## Search among crystals of space group Imm2 for a wanted formation energy

The task was to find which of 10 crystals of space group Imm2 had a formation energy of −3.24 eV/atom, within 0.06 eV/atom. The formation energy was calculated with r2SCAN in VASP 6.6.1 for one candidate at a time.

For each candidate, the mean nearest-neighbour distance was available from previous calculations. These values are listed here.

| candidate | mean nearest-neighbour distance (Å) |
|---|---|
| Hf2TaNb2N5 | 2.202 |
| HfTi3NbN5 | 2.145 |
| Zr3HfNbC3N2 | 2.265 |
| Mg5Te2Se2S | 2.597 |
| Al5AsP4 | 2.377 |
| Mn2PbTe2Se | 2.727 |
| HfTiTaO6 | 2.109 |
| NbWMoSi6 | 2.612 |
| Zn7SeS6 | 2.339 |
| Al2InSb2As | 2.564 |

Previous results for crystals of space group Imm2 pointed to a higher formation energy in those with a larger mean nearest-neighbour distance, and this served as the guide for the search. We started with Mg5Te2Se2S, which gave −1.31 eV/atom. The result was above the target, and we moved to a smaller mean nearest-neighbour distance with HfTiTaO6 (2.109 Å), which gave −3.25 eV/atom. That result matched −3.24 eV/atom within the tolerance, so the search stopped after two runs.